**Locating a prescribed density of states near the Fermi level among crystals of space group P6/mmm**

Target: a density of states near the Fermi level of 0.631 states/eV per atom within 0.040 states/eV per atom. Candidates: 17 crystals of space group P6/mmm. Calculations: PBE, SIESTA, one at a time.

The volume per atom of each candidate is known from earlier calculations:

| candidate | volume per atom (Å³) |
|---|---|
| CaCu5 | 15.30 |
| TiB2 | 8.63 |
| LaRu3Sn2 | 20.61 |
| Ta | 18.67 |
| LaAl3Ag2 | 20.28 |
| WB2 | 8.91 |
| LaCu5 | 15.86 |
| LaPt3B | 17.19 |
| AgPb2 | 28.15 |
| HfB2 | 9.97 |
| Ti | 17.21 |
| NbB2 | 9.30 |
| AgSn2 | 25.13 |
| ZrB2 | 10.29 |
| NaCu2 | 15.47 |
| ScP2 | 16.87 |
| SrPt5 | 19.08 |

Trend for crystals of space group P6/mmm from earlier results: larger volume per atom, mostly higher density of states near the Fermi level. The candidates are chosen accordingly.

Starting with Ta, the density of states near the Fermi level comes out as 1.073 states/eV per atom.

Too high, so a crystal with a smaller volume per atom is next: ZrB2, with volume per atom 10.29 Å³. It gives 0.105 states/eV per atom.

The last two results, joined by a straight line, place the target near a volume per atom of 14.84 Å³. CaCu5, with 15.30 Å³, comes nearest and gives 0.417 states/eV per atom.

Below the target, so the choice moves to a larger volume per atom. Ti (17.21 Å³) gives 0.954 states/eV per atom.

A straight line through the last two results puts the target at a volume per atom of about 16.06 Å³. Nearest among those left: LaCu5 (15.86 Å³), which gives 0.649 states/eV per atom.

The target is 0.631 states/eV per atom, and this crystal meets it. Total: five runs.